**Progress on matching a set longitudinal speed of sound among crystals of space group R3m**

We have been working through 9 crystals of space group R3m to find one with a longitudinal speed of sound of 4.135 km/s, within 0.100 km/s, by calculating the longitudinal speed of sound of each candidate in turn with PET-OMat-S in UPET. Previous calculations provide the mean nearest-neighbour distance for all candidates, which are summarised in the table that follows.

```json
[
  {"candidate": "Cd5Hg2S7", "mean nearest-neighbour distance (Å)": 2.57},
  {"candidate": "Pb7Se3S4", "mean nearest-neighbour distance (Å)": 3.04},
  {"candidate": "Nb4WCN4", "mean nearest-neighbour distance (Å)": 2.19},
  {"candidate": "TaVMoC2", "mean nearest-neighbour distance (Å)": 2.12},
  {"candidate": "AlGa2B2P5", "mean nearest-neighbour distance (Å)": 2.15},
  {"candidate": "V2Ni9W", "mean nearest-neighbour distance (Å)": 2.50},
  {"candidate": "SrSbH", "mean nearest-neighbour distance (Å)": 2.15},
  {"candidate": "Al3GaSb3As", "mean nearest-neighbour distance (Å)": 2.61},
  {"candidate": "In5As4P", "mean nearest-neighbour distance (Å)": 2.65}
]
```

For crystals of space group R3m, previous results indicate that the longitudinal speed of sound tends to be lower where the mean nearest-neighbour distance is larger, and the choice of the next candidate followed this trend. A first calculation, for V2Ni9W, yielded a longitudinal speed of sound of 5.777 km/s. With the value above the target, we moved to In5As4P, whose mean nearest-neighbour distance of 2.65 Å is larger, and found 4.065 km/s. With this result the sought crystal had been found, and no further candidates were examined.